We search for the pressure that brings the mean nearest-neighbour distance of CaFeSO (Cmc2_1) to 2.0544 Å within 0.0020 Å, using revTPSS in VASP 6.6.1. Runs are available at 0, 2, 4 and 8 GPa and at no other setting.

The first run, at 8 GPa, gives 2.0345 Å. With the value too low, the study turns to the side that the physics favours, because pressure usually brings the atoms closer together. It runs 4 GPa and obtains 2.0553 Å. With this the search reaches 2.0544 Å within the tolerance and stops. An interpolation between the runs places exactly 2.0544 Å at about 4.17 GPa.